At which thickness of a film with (010) faces does the minimum direct gap of Zn4SeS3 (Cm) reach 2.41 eV, within 0.03 eV? This is determined by calculations with PBEsol in VASP. Calculations can be carried out at 3.8, 5.8, 7.7 and 9.6 Å and at no other settings.

The first run is made at 5.8 Å. Result: 2.65 eV.
Result too high. A second setting, 9.6 Å, is tested to fix the direction. It gives 2.42 eV.
This meets the target of 2.41 eV within the tolerance. No further runs were made.